Which of 11 crystals of two elements has a Young's modulus of 92.72 GPa, to within 10.00 GPa? To answer this, candidates are calculated one after another with PET-MAD-S 1.6+D3(BJ), using UPET 0.3.1.

Earlier calculations provide the mean nearest-neighbour distance for every candidate, as set out in the following table.

| candidate | structure | mean nearest-neighbour distance (Å) |
|---|---|---|
| SnS2 | CdI2 type | 2.570 |
| TiSe5 | Cmcm | 2.495 |
| TaP | I4_1md | 2.512 |
| ZnO | P4_2/mnm | 1.929 |
| ZrO2 | P4_2/nmc | 2.070 |
| ZrSe2 | CdI2 type | 2.689 |
| Sb2Te3 | R-3m | 3.025 |
| SiC | zinc blende | 1.880 |
| GaSe | P-6m2 | 2.448 |
| B6Sb | R-3m | 1.802 |
| AlP | R-3m | 2.303 |

Within crystals of two elements, earlier results suggest that the Young's modulus is mostly lower where the mean nearest-neighbour distance is larger. The candidates are chosen with this in mind.

1. The search started from ZrSe2, for which the calculated Young's modulus is 57.50 GPa.
2. Since the value falls short of the target, the next candidate was chosen with a smaller mean nearest-neighbour distance. This is SnS2, at 2.570 Å, and the result was 57.37 GPa.
3. The result for SnS2 did not follow the rule of thumb and moved away from the target. The mean nearest-neighbour distance is therefore not the sole determinant, and the search continues. Because the result is too low, a candidate with a smaller mean nearest-neighbour distance followed, namely GaSe with 2.448 Å. The calculated value is 48.71 GPa.
4. For GaSe, the rule of thumb did not hold: the result moved away from the target. Evidently more than the mean nearest-neighbour distance is involved, and the search proceeds. As the value is too low, the search moved to a smaller mean nearest-neighbour distance, taking ZrO2 (2.070 Å). The outcome was 203.54 GPa.
5. The last two results, taken on a straight line, point to a mean nearest-neighbour distance of approximately 2.341 Å. This is best matched among the remaining crystals by AlP, with 2.303 Å. The result was 101.96 GPa.

The result matches the target of 92.72 GPa, so this is the crystal that was looked for.